In this example, the question is which of 13 crystals of three elements has a maximum zone-centre phonon frequency without LO shift of 353.34 cm⁻¹, within 20.00 cm⁻¹. We calculate the maximum zone-centre phonon frequency without LO shift for one candidate at a time, using PET-OMAD-S in UPET 0.3.1.

Before we start, let's look at the mean nearest-neighbour distance of each candidate, as found in earlier calculations.

```
candidate         structure  mean nearest-neighbour distance (Å)
BeSO4                   I-4                                1.504
TiFe2Sn             Heusler                                2.581
NaSbO3                  R-3                                2.066
Zr2CN                P4/mmm                                2.304
MgWS4                  P2/c                                2.319
AgPtRh3                 R3m                                2.677
AuAsS                  Pnma                                2.340
In2Ag2Sb                 Cm                                2.910
K4CdP2                 R-3m                                2.892
MgZnO2                 P3m1                                1.973
TiTaW2               P4/mmm                                2.753
KMgF3      cubic perovskite                                2.161
LaAl2Ag              P4/nmm                                2.975
```

For crystals of three elements, earlier results show a common pattern: when the mean nearest-neighbour distance is larger, the maximum zone-centre phonon frequency without LO shift is mostly lower. Let's use that to pick candidates.

1. To start, we calculate Zr2CN and obtain 546.57 cm⁻¹.
2. Because the result is too high, we choose AgPtRh3, whose mean nearest-neighbour distance of 2.677 Å is larger. Its result is 233.38 cm⁻¹.
3. A straight line through the last two results puts the target at a mean nearest-neighbour distance of about 2.534 Å. Among the crystals left, TiFe2Sn comes nearest (2.581 Å), and it gives 264.68 cm⁻¹.
4. Next, we draw a straight line through the last two results. It meets the target near a mean nearest-neighbour distance of 2.309 Å, so we take MgWS4, the closest remaining candidate at 2.319 Å, and get 439.50 cm⁻¹.
5. From the last two results, a linear estimate points to a mean nearest-neighbour distance of roughly 2.448 Å. We try AuAsS, whose mean nearest-neighbour distance of 2.340 Å is nearest, and obtain 346.90 cm⁻¹.

This is the crystal we were looking for, so the search is finished.